For Mg2TiSiO6 (R3), I look for the strain along [1-100] under uniaxial stress that brings the mean nearest-neighbour distance to 1.8357 Å, with a tolerance of 0.0009 Å. Each run is a rigid-ion Morse calculation in LAMMPS. The settings at which I am able to carry out runs are -3, -2, -1 and 0 %.

The first run, at -2 %, gives 1.8384 Å. My result is too high at this point. Since stretching a crystal usually moves its atoms apart, the next setting should be -3 %. It gives 1.8340 Å. The search ends without a match. -3 % and -2 % are neighbouring settings whose results bracket 1.8357 Å, yet both miss the tolerance. I report -3 % as the closest, at 1.8340 Å, and a linear interpolation puts the target near -2.6 %.